At which thickness of a film with (110) faces does the ionisation energy of GaAs (zinc blende) reach 5.27 eV, within 0.02 eV? This is answered with PBEsol calculations in GPAW 26.7.0. The available settings are limited to 4, 6, 8 and 10 Å.

Run 1 at 6 Å yields 5.03 eV. The value is too low, and one run does not show the direction. A second run at 10 Å gives 4.95 eV. Wrong direction. The next run, at 4 Å, gives 5.26 eV. This is within tolerance. The search ends.